# Setting the density of HfSiSnO6 (P2) by adjusting the biaxial strain in the (001) plane

The aim is to find the biaxial strain in the (001) plane at which the density of HfSiSnO6 (P2) equals 3.982 g/cm³ to within 0.007 g/cm³. I use PBEsol calculations carried out with SIESTA. Calculations were feasible at -2, -1, 0, +1 and +2 % and at no other setting.

My first run, at -1 %, gives 3.942 g/cm³. At this point my result was too low. It is known that stretching a crystal usually lowers its density, so the next setting I chose was -2 %, and it yielded 3.979 g/cm³. The result agrees with 3.982 g/cm³ within the tolerance, which concluded the search. In total I made two runs.